Biaxial strain in the (001) plane as a means of setting the elastic constant C44 of SiO2 (rutile)

The aim here is to find the biaxial strain in the (001) plane for which SiO2 (rutile) has an elastic constant C44 of 264.92 GPa, within 2.00 GPa, using PBEsol calculations in Quantum ESPRESSO. Runs are limited to -3, -2, -1 and 0 %, and no intermediate settings are available.

At 0 %, the starting point, the result is 244.07 GPa. A value that is too low at the outermost setting leaves only one direction for the search. The next run therefore used −2 %, and the value obtained was 265.07 GPa. The deviation from the target is now within the tolerance. In all, two runs were made.